Goal: find the share of Si replaced by Ge at which the density of VW2Si6 (C2/m) is 8.98 g/cm³, give or take 0.10 g/cm³. The calculations are done with MACE-MPA-0 in MACE 0.3.16. Only a fixed set of settings is available for runs, namely 0, 33.3, 50, 83.3 and 100 %.

Our first run is at 0 %, with a result of 8.14 g/cm³.

With the first run at one end of the range and its value too low, the remaining choices all lie on one side. Running 50 % gives 9.39 g/cm³.

From a straight line through the last two points, the target should be at roughly 34 %. At 33.3 %, the nearest setting, we get 9.00 g/cm³.

With that, the result is inside the tolerance and no further runs are needed.

For reference, this is the full list of runs, oldest first:

```
share replaced (%),density (g/cm³)
0,8.14
50,9.39
33.3,9.00
```